## Finding the pressure that gives CuAuHg2Si2 (F222) a desired mean nearest-neighbour distance

Calculations with PBEsol in VASP 6.6.1 are used to determine the pressure at which CuAuHg2Si2 (F222) reaches a mean nearest-neighbour distance of 2.6388 Å, allowing a deviation of 0.0050 Å. Calculations are available only at 0, 5, 10 and 15 GPa, so the answer can be given only in terms of these settings.

The first run, at 0 GPa, gives 2.6857 Å.

It is established that pressure usually brings the atoms closer together. As the value found up to this point is too high, the search continued at 10 GPa, where the calculation gave 2.6086 Å.

A linear estimate based on the last two runs puts the target near 6.1 GPa. Since the closest setting available is 5 GPa, the run is made there, with a result of 2.6422 Å.

No further calculation is required, as this result already lies within the tolerance.